Among 13 sheets that contain tin, which one has a minimum direct gap of 0.386 eV, within 0.080 eV? We calculate the minimum direct gap one candidate at a time with rev-vdW-DF2 in VASP 6.6.1.

Here is the mean nearest-neighbour distance for each candidate, taken from earlier calculations:

```
candidate           form  mean nearest-neighbour distance (Å)
PtSnP2Se6   single layer                               2.3008
Sn2SeS3         3 layers                               2.6169
PbSnS2          2 layers                               2.6612
ZnSnTe2         2 layers                               2.7306
GeSn2Se3S3      2 layers                               2.5693
ZrHfSn2S8   single layer                               2.5408
GeSnPCl         2 layers                               2.5246
ZrSn2Se3S3      2 layers                               2.6125
HgSnSe2     single layer                               2.7012
SnPbCl2O2       2 layers                               2.2199
NbSn2BiO6       2 layers                               2.0761
SnS2            4 layers                               2.5938
MoSnO5      single layer                               1.8759
```

We lean on earlier results for sheets that contain tin here, which show that those with a larger mean nearest-neighbour distance mostly have a smaller minimum direct gap.

We start with SnS2, and its minimum direct gap comes out as 1.580 eV. We're above the target, so we pick HgSnSe2, whose mean nearest-neighbour distance of 2.7012 Å is larger. That gives 0.360 eV. This is the one we wanted, and the search ends after two runs.